An ionisation energy of 4.6 eV, within 0.2 eV, is the target. The 11 candidates are films that contain barium, and each is calculated individually with r2SCAN in the unnamed plane-wave code. For each candidate, the band gap is available from earlier calculations. The table that follows gives these values.

```
candidate	crystal structure	film	band gap (eV)
BaZrO3(100)	I4/mcm	11.9 Å	4.04
BaSrZn2S2O2(010)	Amm2	3.9 Å	3.12
BaAgSeF(100)	P4/nmm	8.6 Å	1.61
Ba2Cu2O3(100)	C2/m	6.5 Å	2.02
BaZnF4(010)	Cmc2_1	7.3 Å	5.40
BaO2(001)	I4/mmm	3.4 Å	3.17
BaNiF6(11-20)	R-3m	3.7 Å	2.09
BaMg2As2(11-20)	P-3m1	13.4 Å	1.73
BaO(001)	rock salt	5.5 Å	2.24
Ba2ZnAsN(010)	P2_1/m	4.1 Å	1.12
BaSrCa2Sb2O(100)	I4mm	9.6 Å	0.52
```

Among films that contain barium, a larger band gap mostly goes with a higher ionisation energy, as earlier results show. The search uses this to choose the next candidate. The first candidate is BaZnF4(010). Its ionisation energy comes out as 7.6 eV. The result is above the target. The next candidate, BaO2(001), has a smaller band gap of 3.17 eV and gives 4.5 eV. The result meets the target of 4.6 eV within the tolerance. This crystal is the one sought, and the search ends after two runs.